At which pressure does the band gap of CdTe (zinc blende) reach 1.577 eV, within 0.010 eV? This is answered here by calculations with HSE03 in VASP. The structures used here come from an earlier relaxation with r2SCAN. For reference, the available settings are 0, 1.5, 3 and 4.5 GPa, and no others.

A first run is made at 0 GPa. The result is 1.280 eV. Since the first run already used the outermost setting and fell short, only one side of the range is left to try. With 1.5 GPa, the value comes out at 1.390 eV. A linear estimate based on the two most recent runs points to about 4.1 GPa. Running at the nearest setting, 4.5 GPa, gives 1.571 eV. With 1.571 eV at 4.5 GPa, the target is met.